## The bulk modulus of crystals of space group P-62m that contain nitrogen and the search for a match

There are 10 crystals of space group P-62m that contain nitrogen to choose from. We want one with a bulk modulus of 343 GPa, give or take 2 GPa. Each candidate is calculated in turn with PBEsol in the unnamed plane-wave code. Earlier calculations give the formation energy of each candidate. The table lists them.

```json
[
  {"candidate": "Ta2RuN3", "formation energy (eV/atom)": -0.863},
  {"candidate": "Sc5GaN6", "formation energy (eV/atom)": -1.635},
  {"candidate": "TaMo2N3", "formation energy (eV/atom)": -0.780},
  {"candidate": "Hf2NbMo3N6", "formation energy (eV/atom)": -1.023},
  {"candidate": "Ta2VN3", "formation energy (eV/atom)": -1.297},
  {"candidate": "HfNb2Mo3N6", "formation energy (eV/atom)": -0.959},
  {"candidate": "NbVN2", "formation energy (eV/atom)": -1.298},
  {"candidate": "TaW2N3", "formation energy (eV/atom)": -0.634},
  {"candidate": "Ta2WN3", "formation energy (eV/atom)": -1.016},
  {"candidate": "Ta2MoN3", "formation energy (eV/atom)": -1.060}
]
```

A rule of thumb guides the next pick. In earlier results for crystals of space group P-62m that contain nitrogen, those with a higher formation energy mostly have a higher bulk modulus.

The first candidate is Hf2NbMo3N6. Its bulk modulus comes out at 329 GPa.

Too low. HfNb2Mo3N6 has a higher formation energy, namely −0.959 eV/atom, so it comes next. It gives 343 GPa.

With 343 GPa, HfNb2Mo3N6 is close enough. The search ends here.